This memo records a search for the biaxial strain in the (10-10) plane at which BaTiO3 (R3m) has a volume per atom of 13.838 Å³, within 0.030 Å³, using PBE in VASP. The set of permitted settings is -1.6, -0.8, 0, +0.8 and +1.6 %. Runs outside this set are not possible.

At +0.8 %, the first result is 13.668 Å³.

The current value is too low. Since stretching a crystal usually gives it more volume, the next run uses +1.6 %. It gives 13.817 Å³. The target of 13.838 Å³ is met within tolerance, and the search stops here.